The goal is a density of 5.39 g/cm³ for InBPN (P3m1), within 0.01 g/cm³, by adjusting the biaxial strain in the (0001) plane. The runs below were done with PET-MAD-S 1.6+D3(BJ) in UPET 0.3.1. The set of settings is fixed at -2.4, -1.6, -0.8 and 0 %, and runs outside that set are not possible.

A first run at 0 % comes out at 5.17 g/cm³. Here it helps to recall that stretching a crystal usually lowers its density. The value is currently too low, so the next run uses -1.6 % and gives 5.31 g/cm³. A linear estimate based on the last two runs suggests -2.51 %. The closest setting is -2.4 %, and the calculation there gives 5.38 g/cm³. At -2.4 % the result, 5.38 g/cm³, is close enough to 5.39 g/cm³, so the search ends after three runs.

To keep track, this table collects each run mentioned above in chronological order.

```
strain (%)	density (g/cm³)
0	5.17
-1.6	5.31
-2.4	5.38
```